### Finding a crystal with a set effective electron mass among crystals that contain tin

Which of 10 crystals that contain tin reaches an effective electron mass of 0.396 mₑ, within 0.009 mₑ? We answer this with PBE+D3 in SIESTA 5.4.2, calculating one candidate at a time. The calculations start from structures already relaxed with PBE.

The following table lists the minimum direct gap for each candidate, taken from earlier calculations.

| candidate | minimum direct gap (eV) |
|---|---|
| SnSiO4 (P-42_1m) | 1.53 |
| Si4GeSnN8 (Pm) | 2.94 |
| Cs2SnPbI6 (P4/m) | 1.02 |
| Sn2Bi2O7 (Fd-3m) | 2.84 |
| LiLaSn2O6 (P4/mmm) | 1.74 |
| KLaSn2O6 (P4/mmm) | 1.44 |
| NaLaSn2O6 (P4/mmm) | 1.64 |
| Si2Ge3SnN8 (Pm) | 2.08 |
| Cs2CdSnI6 (P4/m) | 1.50 |
| Mg2SiSnN4 (I-4) | 2.44 |

For crystals that contain tin, earlier results link a larger minimum direct gap to a larger effective electron mass in most cases, and the choice of the next candidate follows this trend.

For Si4GeSnN8, the first candidate, the calculation yields 0.466 mₑ.

That is too high, so the next candidate has a smaller minimum direct gap: Mg2SiSnN4, at 2.44 eV. It gives 0.247 mₑ.

A straight line through the last two results puts the target at a minimum direct gap of about 2.78 eV. Among the remaining candidates, Sn2Bi2O7 comes nearest (2.84 eV), and it gives 0.399 mₑ.

This is the crystal the search looks for, so the search stops.